I sought the biaxial strain in the (0001) plane at which the band gap of BaAlSiH (P3m1) comes to 0.739 eV with a tolerance of 0.005 eV, running PBE calculations in FLEUR MaX-R8.1 at several settings. The crystal structures used here had previously been relaxed with PBEsol. Calculations are available only at the following settings: -2.4, -1.6, -0.8 and 0 %.

A first calculation at -1.6 % yields 0.768 eV. This is too high. Since one run does not tell me in which direction to move, I made a second run at -0.8 %, which gives 0.737 eV. That is close enough to 0.739 eV, and the search is complete. By interpolation, the setting that gives exactly 0.739 eV lies near -0.852 %.